Which of 10 crystals that contain palladium has a Debye temperature of 276 K, within 8 K? We calculate the Debye temperature one candidate at a time with PET-OMAD-S in UPET. Known values of mean atomic mass for the candidates are as follows.

<table>
<tr><th>candidate</th><th>structure</th><th>mean atomic mass (u)</th></tr>
<tr><td>CaPd5</td><td>P6/mmm</td><td>95.4</td></tr>
<tr><td>Au3Pd</td><td>Cu3Au type</td><td>174.3</td></tr>
<tr><td>Pd2Si</td><td>antifluorite</td><td>80.3</td></tr>
<tr><td>MgPdF6</td><td>R-3</td><td>30.6</td></tr>
<tr><td>LuInPd2</td><td>Heusler</td><td>125.7</td></tr>
<tr><td>Co3PdSi4</td><td>R3</td><td>49.4</td></tr>
<tr><td>Ga2PdSi2</td><td>P-3m1</td><td>60.4</td></tr>
<tr><td>Li3ScPd4</td><td>Im-3m</td><td>61.4</td></tr>
<tr><td>PdSi</td><td>P2_13</td><td>67.3</td></tr>
<tr><td>BaPdAs</td><td>P-6m2</td><td>106.2</td></tr>
</table>

Among crystals that contain palladium, previous calculations indicate that those with a higher mean atomic mass tend to have a lower Debye temperature. The search uses this trend. The first candidate is BaPdAs, with a Debye temperature of 188 K. This is too low, so a crystal with a lower mean atomic mass follows: PdSi, with 67.3 u. It gives 294 K. A linear estimate from the last two results places the target near a mean atomic mass of 73.9 u. The closest remaining candidate, Pd2Si at 80.3 u, yields 271 K. After three runs, this crystal is identified as the one sought.